For LiF (rock salt), we ask which strain along [001] under uniaxial stress gives a band gap of 10.022 eV, with a tolerance of 0.005 eV, and answer it with r2SCAN runs in GPAW. Runs can be performed at -1, -0.5, 0, +0.5 and +1 %, but not at any intermediate setting.

A first run at 0 % gives 10.055 eV. Too high so far. To see which way to move, we add a run at -1 %, giving 10.091 eV.

The last two runs suggest, on a straight line, a setting of about +0.92 %. We use +1 % and get 9.987 eV. A straight line through the last two runs reaches the target at about +0.33 %. The nearest available setting, +0.5 %, gives 10.020 eV. This lies within the tolerance, which completes the search.